Calculations with PBE in GPAW were run on one candidate at a time to find which of 9 crystals that contain silicon had a density of 3.1 g/cm³, within 0.2 g/cm³. For each candidate, the mean atomic mass was known beforehand:

```
candidate  structure  mean atomic mass (u)
SiGe3O8         Cmmm                    31
SiPbC2          P3m1                    65
Si7C5           P3m1                    21
Fe2NiSi        F-43m                    50
Si3Ge5C2          Cm                    47
Si3Ge             Cc                    39
SiGe3          P-4m2                    61
MgSiO3           R32                    20
Si2N2O        Cmc2_1                    20
```

For crystals that contain silicon, earlier results indicated that density mostly rose with mean atomic mass, with a higher mean atomic mass giving a higher density. Candidates were chosen accordingly.

1. Si2N2O was calculated first and gave 2.7 g/cm³.
2. The value was too low. The search moved to a higher mean atomic mass with SiGe3O8 (31 u), which gave 5.5 g/cm³.
3. A straight line through the last two results gave about 22 u for the mean atomic mass at the target. The candidate left closest to this was Si7C5, at 21 u, and it gave 3.0 g/cm³.

The tolerance was met with this crystal, and the search ended.